We want to know at which share of Zr replaced by V the density of states near the Fermi level of ZrC (rock salt) comes to 0.489 states/eV per atom, allowing a deviation of 0.020 states/eV per atom. Calculations with PBEsol in VASP give the answer. The runs can only be made at the following settings: 0, 33.3, 66.7 and 100 %.

The search begins with a run at 33.3 %, which gives 0.355 states/eV per atom. This is too low, and a single run does not show which way to go. So a second run is made at 66.7 %. It gives 0.482 states/eV per atom. This meets the tolerance, and the search finishes.